We search 12 crystals that contain vanadium for a mean nearest-neighbour distance of 1.53 Å, allowing 0.04 Å. The mean nearest-neighbour distance of each candidate is computed separately with AM05 in SIESTA 5.4.2.

The known mean atomic mass of all candidates is listed in the following table.

| candidate | structure | mean atomic mass (u) |
|---|---|---|
| VW3 | Cmmm | 151 |
| TaVSe5 | P2/m | 90 |
| TiTa2NbV2C4 | Pm | 65 |
| NbV2WGe8 | Pmmm | 80 |
| HfTa2NbV2C4 | Pm | 78 |
| VPO3 | R3m | 26 |
| V5SiB2 | I4/mcm | 38 |
| VBO3 | R-3c | 22 |
| V2O5 | Cmmm | 26 |
| LiVO2 | R-3m | 22 |
| Li2NbVO6 | Amm2 | 25 |
| VC | rock salt | 31 |

For crystals that contain vanadium, earlier results link a higher mean atomic mass to a larger mean nearest-neighbour distance in most cases. Candidates are picked with this in mind.

The calculation for TaVSe5, the first candidate, yields a mean nearest-neighbour distance of 2.44 Å. Too high. The next choice is VBO3, whose mean atomic mass of 22 u is lower, and its result is 1.51 Å. This crystal falls within the tolerance and is therefore the match. The search took two runs.